**Selecting among crystals of space group I-42m by their density of states near the Fermi level**

This page records a search among 10 crystals of space group I-42m for a density of states near the Fermi level of 0.063 states/eV per atom (tolerance 0.010 states/eV per atom). Each candidate was calculated individually with r2SCAN as implemented in GPAW.

The mean nearest-neighbour distance of each candidate is known from earlier calculations and is listed in the table below.

```
candidate   mean nearest-neighbour distance (Å)
KYNb2O6                                   2.120
MnCu2SnSe4                                2.457
Cu2SnO4                                   1.951
KLaNb2O6                                  2.153
In2CdGeBi4                                2.817
Al4AsPN2                                  2.079
CoCu2GeTe4                                2.563
Au3AsSe4                                  2.513
KScNb2O6                                  2.103
AlGaIn2Se4                                2.597
```

For crystals of space group I-42m, earlier results indicate that the density of states near the Fermi level is mostly lower where the mean nearest-neighbour distance is larger. The choice of candidates follows this tendency.

The first candidate is Au3AsSe4, whose density of states near the Fermi level comes out as 0.354 states/eV per atom.

As the result exceeds the target, the search moves to a larger mean nearest-neighbour distance. The next candidate, In2CdGeBi4 (2.817 Å), yields 0.062 states/eV per atom.

The result falls within the tolerance, so this crystal is the one that was looked for, and the search ends after two runs.